Among 11 crystals of space group R3m, we search for an elastic constant C44 of 54 GPa, with a tolerance of 2 GPa. The elastic constant C44 is calculated for one candidate after another, with SevenNet-l3i5 in SevenNet 0.13.0. Below is the mean nearest-neighbour distance of each candidate. These numbers are from earlier calculations.

| candidate | mean nearest-neighbour distance (Å) |
|---|---|
| Ga4SbAs2P | 2.464 |
| BaSrNF | 2.695 |
| In4SbAs2P | 2.670 |
| Ti2GaN | 2.258 |
| ZrHfSiC | 2.427 |
| Al4SbAs2P | 2.472 |
| SnPb3 | 2.996 |
| Mg3AlGaO6 | 1.957 |
| NbWC | 2.134 |
| Al3InSb3As | 2.651 |
| AlIn4N5 | 2.097 |

Earlier results for crystals of space group R3m show a trend. Those with a larger mean nearest-neighbour distance mostly have a lower elastic constant C44. I used this to choose the next candidate.

1. The first candidate is Al4SbAs2P. Its elastic constant C44 comes out as 26 GPa.
2. Since the result is too low, we look for a smaller mean nearest-neighbour distance. NbWC has 2.134 Å. Its result is 62 GPa.
3. From the last two results, a straight line suggests a mean nearest-neighbour distance near 2.209 Å. We take Ti2GaN, whose mean nearest-neighbour distance is 2.258 Å. The result is 54 GPa.

This result is within the tolerance, so the search is over. This is the crystal we wanted.